### In search of the right pressure: the mean nearest-neighbour distance of TiMoN2 (R-3m)

The aim here is to find the pressure at which TiMoN2 (R-3m) attains a mean nearest-neighbour distance of 2.1098 Å, to within 0.0010 Å. The answer comes from calculations with r2SCAN, run in VASP. Calculations are available only at the following settings: 0, 3, 6 and 12 GPa.

The search begins at 0 GPa, where the result is 2.1156 Å.

It is well established that pressure usually brings the atoms closer together. As the current result was too high, the setting 3 GPa was the sensible next choice, and it returned 2.1091 Å.

The value is acceptably close to 2.1098 Å, and no further runs are required.

For exactly 2.1098 Å, interpolation between the runs gives a setting of about 2.68 GPa.